# Target band gap in crystals that contain oxygen: a candidate search

Which of 15 crystals that contain oxygen has a band gap of 1.7 eV, within 0.2 eV? This was determined by calculating the band gap of one candidate at a time in VASP 6.6.1 with r2SCAN.

The following table lists the previously calculated formation energy of each candidate.

| candidate | structure | formation energy (eV/atom) |
|---|---|---|
| RuBiO3 | cubic perovskite | -0.8394 |
| SnO2 | rutile | -1.9021 |
| BaSrHfTiO6 | Pmm2 | -3.5978 |
| ZnCuO2 | P4/nmm | -1.0802 |
| LaLuO3 | R-3c | -3.7890 |
| TaPb2BiO6 | C2/m | -1.9223 |
| LiAlO2 | Pna2_1 | -3.0266 |
| Cd4SiSnO8 | P2/m | -1.7018 |
| La2Al3BiO9 | P-3m1 | -3.2087 |
| TaNbO4 | P2_1/c | -2.8265 |
| Li2TiWO6 | P4/mmm | -2.5580 |
| NaLiSc2Hf4O12 | Pm | -3.5904 |
| Ca3ZnO4 | Imm2 | -2.6903 |
| Mg2Zn2CdO5 | Imm2 | -2.0504 |
| AlGaO3 | Cm | -2.7179 |

Previous results on crystals that contain oxygen were used as a guide. For these, a higher formation energy has mostly been accompanied by a smaller band gap.

A first calculation for RuBiO3 yields 0.0 eV.

To bring the result up, Cd4SiSnO8 was tried, having a lower formation energy of -1.7018 eV/atom. It gives 1.2 eV.

A straight line through the last two results puts the target at a formation energy of about -2.0611 eV/atom. Of the remaining candidates, Mg2Zn2CdO5 comes nearest (-2.0504 eV/atom), and it gives 1.6 eV.

This crystal is thus the one that was sought, found after three runs.